# Searching crystals that contain gallium for a wanted formation energy

Here we search among 13 crystals that contain gallium for one with a formation energy of −1.445 eV/atom, within 0.100 eV/atom. Each candidate is calculated in turn with PBE in Quantum ESPRESSO. Each candidate comes with a known mean atomic mass, as listed below.

| candidate | structure | mean atomic mass (u) |
|---|---|---|
| GaSe | NiAs type | 74.35 |
| AlGa5P2N4 | P3m1 | 41.13 |
| Y2GaN3 | P-3m1 | 48.26 |
| AlGa2AuP4 | Pm | 60.91 |
| K4LiGaF8 | C2/m | 27.50 |
| GaAlP2 | R3m | 39.66 |
| GaCd3 | R-3m | 101.74 |
| AlGa4Sb2P3 | Cm | 64.23 |
| Cr6GaBi | P-6m2 | 73.83 |
| ScAlGa2N4 | R3m | 33.43 |
| GaHO2 | Pnnm | 25.68 |
| Lu2AlGaO6 | C2/m | 54.26 |
| AlGaO3 | Cm | 28.94 |

For crystals that contain gallium, earlier results suggest that the formation energy is mostly higher where the mean atomic mass is higher. We let this guide the search.

For the first candidate, AlGa4Sb2P3, the calculation gives −0.302 eV/atom.

Too high, so we move to a lower mean atomic mass and try AlGa5P2N4 (41.13 u). Its result is −0.326 eV/atom.

The value is too high. GaHO2 has a lower mean atomic mass, namely 25.68 u, so it comes next, giving −1.492 eV/atom.

So this is the crystal in question, and no further candidates need to be checked.